**The density of crystals that contain gold: a screening study**

Here the question is which of 12 crystals that contain gold reaches a density of 12.2 g/cm³, give or take 0.3 g/cm³. The density is computed for one candidate at a time, with MACE-MPA-0 in MACE 0.3.16. The following table lists the candidates together with their known mean atomic mass.

```
candidate   structure  mean atomic mass (u)
Ag3Au3Sn2        Amm2                143.99
Ga2AuPd       Heusler                110.71
BaZrAl4Au4       P4mm                112.44
LuAuGe         P6_3mc                148.19
Au2PbP2          Cmcm                132.62
AgAu           P4/nmm                152.42
InAuS2           P3m1                 93.98
ErNi4Au         F-43m                 99.83
In3Au5Se4        C2/m                137.10
Zr4CuAuSe8      F-43m                 89.80
CuAu2Sn       Heusler                144.05
Sc2AgAu       Heusler                 98.69
```

Earlier results for crystals that contain gold show that those with a higher mean atomic mass mostly have a higher density, and we use this to guide the choice. First, In3Au5Se4 is calculated, with a result of 8.2 g/cm³. Since the result is below the target, the next candidate should have a higher mean atomic mass. We choose AgAu (152.42 u), which gives 13.9 g/cm³. A linear estimate from the last two results places the target near a mean atomic mass of 147.85 u. The nearest remaining candidate is LuAuGe (148.19 u), which yields 12.2 g/cm³. This crystal therefore meets the target of 12.2 g/cm³, and the search is complete.